We asked at which share of Cu replaced by Ag the density of Cu3AsS4 (I-42m) reaches 4.996 g/cm³, to within 0.010 g/cm³, and answered this with PBEsol calculations in VASP 6.6.1. Runs could be performed only at 0, 33.3, 66.7, 83.3 and 100 %.

Starting at 33.3 %, we obtain 4.766 g/cm³. This lies below the target. To learn in which direction the value changes, a second run was made at 0 %, giving 4.588 g/cm³. The linear estimate based on the last two runs is about 76 %. At 83.3 %, the nearest setting available, the result is 4.971 g/cm³. The last step went in the right direction but not far enough, so the next run goes further, to 100 %. It gives 4.999 g/cm³. With this, the target of 4.996 g/cm³ is met within the tolerance, and the search is finished after four runs.

Each run mentioned in the text appears in the table below, arranged in the order of calculation.

| share replaced (%) | density (g/cm³) |
|---|---|
| 33.3 | 4.766 |
| 0 | 4.588 |
| 83.3 | 4.971 |
| 100 | 4.999 |